# Locating a crystal with a specified shear modulus among crystals of space group P-3m1 that contain oxygen

Among 10 crystals of space group P-3m1 that contain oxygen, we look for one whose shear modulus lies within 2.00 GPa of 98.27 GPa. The calculations use SevenNet at the SevenNet-0 level, one candidate at a time.

Earlier calculations give the following values of formation energy for the candidates.

| candidate | formation energy (eV/atom) |
|---|---|
| ScAl2InO6 | −2.805 |
| ScGaCu2O4 | −1.860 |
| ScAlCu2O4 | −2.193 |
| Ba3HfTi2O9 | −3.221 |
| Hf2GeO6 | −2.678 |
| ScInCu2O4 | −1.791 |
| LuYAl2O6 | −3.311 |
| AlGaCu2O4 | −1.726 |
| LaYAl2O6 | −3.181 |
| AlInCu2O4 | −1.542 |

The search draws on a trend seen in earlier results for crystals of space group P-3m1 that contain oxygen, where a higher formation energy mostly comes with a lower shear modulus.

The calculation for AlInCu2O4, the first candidate, yields a shear modulus of 37.47 GPa.

Since the value is too low, Ba3HfTi2O9 is tried next because of its lower formation energy of −3.221 eV/atom. Its result is 96.98 GPa.

That matches the target within the tolerance, and the search stops.